There are 12 crystals that contain cadmium to choose from. We look for one with an effective hole mass of 0.304 mₑ, within 0.020 mₑ, calculating one candidate at a time with PBEsol in VASP.

The following table gives the minimum direct gap of the candidates. The values come from earlier calculations.

| candidate | structure | minimum direct gap (eV) |
|---|---|---|
| Cd5Te4Se | I-4 | 0.58 |
| Mg3CdTe2Se2 | Pm | 1.14 |
| Li4CdP2 | R-3m | 1.42 |
| ZnCd2Hg2S5 | Imm2 | 0.41 |
| MgZn2CdS4 | R3m | 1.59 |
| CsCdP3O6 | R3 | 3.28 |
| MgCd2HgS4 | Cm | 1.03 |
| Cd4HgS5 | Cm | 0.65 |
| MgCd2HgSe4 | Cm | 0.52 |
| Mg3Cd5SeS7 | P3m1 | 1.11 |
| AlCd2AuTe4 | I-42m | 0.39 |
| CdP2 | I4_122 | 1.51 |

For crystals that contain cadmium, previous results link the two properties. A larger minimum direct gap usually comes with a larger effective hole mass. This guides the choice.

We begin with Cd4HgS5, which gives 0.210 mₑ.

The result falls short of the target. We therefore turn to MgCd2HgS4, whose minimum direct gap of 1.03 eV is larger. Its value is 0.317 mₑ.

This lies within the tolerance. This crystal is the one that was sought.